Which of 8 crystals that contain gallium has a volume per atom of 19.029 Å³, within 0.500 Å³? We calculate the volume per atom for one candidate at a time, with PET-OMAD-S in UPET 0.3.1. The mean atomic mass of every candidate is already known. The table lists it.

```
candidate            mean atomic mass (u)
Ga2InBN4 (Pm)                       40.14
Al3Ga2InN6 (Cm)                     34.94
GaInAs2 (P-4m2)                     83.60
GaAlN2 (Ima2)                       31.18
Li4GaAu2Pb (R3m)                    87.33
Al2GaN3 (I4/mmm)                    27.62
AlGa7As8 (Cm)                       69.65
Hf4ZnAl2Ga4Ag (P-1)                101.67
```

Earlier data on crystals that contain gallium show a trend. Those with a higher mean atomic mass mostly also have a larger volume per atom. We let this trend guide the search. The first candidate is GaInAs2. Its volume per atom comes out as 25.426 Å³. Above the target. Next comes Ga2InBN4, with a lower mean atomic mass of 40.14 u. It gives 10.678 Å³. Fit a straight line to the last two results. The target sits at a mean atomic mass of about 64.75 u. AlGa7As8, with 69.65 u, is the best match left and yields 22.750 Å³. Compare the remaining candidates with the range from 40.14 u to 69.65 u. The results so far and the search rule put the wanted mean atomic mass inside this range. No untried candidate lies inside it. The search therefore ends without a result. Of the crystals computed, AlGa7As8 gives the closest value, 22.750 Å³.